Goal of this workflow: among 14 films with (001) faces that contain tin, find one whose surface energy is within 0.1 J/m² of 0.4 J/m². The candidates are calculated one at a time in Quantum ESPRESSO at the PBE level.

Here is the mean nearest-neighbour distance for each candidate, as found in earlier calculations.

| candidate | crystal structure | film | mean nearest-neighbour distance (Å) |
|---|---|---|---|
| InSn2(001) | P2_1 | 9.0 Å | 2.974 |
| GeSnO4(001) | P2_1/c | 7.7 Å | 1.867 |
| ZnSn2O5(001) | Cmcm | 5.2 Å | 1.983 |
| SnSiO4(001) | P-42_1m | 11.9 Å | 1.865 |
| BaAg2SnS4(001) | I222 | 4.2 Å | 2.523 |
| CuAuSn2(001) | Pnnm | 8.7 Å | 2.707 |
| CuAgSn(001) | I4/mmm | 12.8 Å | 2.742 |
| Ni3Au2Sn2(001) | C2/m | 10.0 Å | 2.559 |
| CuAuSn(001) | I4/mmm | 6.5 Å | 2.742 |
| Ti3Sn(001) | Cmcm | 9.5 Å | 2.789 |
| HfSnO4(001) | P2_1/m | 13.6 Å | 2.064 |
| SnF2(001) | P4_12_12 | 10.6 Å | 2.116 |
| SnO2(001) | rutile | 8.1 Å | 2.026 |
| K2SnTe3(001) | Cmce | 13.3 Å | 3.039 |

For films with (001) faces that contain tin, earlier calculations suggest that as mean nearest-neighbour distance rises, surface energy tends to fall. The choice of the next candidate follows this trend. The first candidate is Ni3Au2Sn2(001), and its surface energy comes out at 1.0 J/m². The result is above the target. Next is InSn2(001), whose mean nearest-neighbour distance is larger at 2.974 Å, and it comes out at 0.4 J/m². The result of 0.4 J/m² for InSn2(001) is within tolerance, and the search ends here after two runs.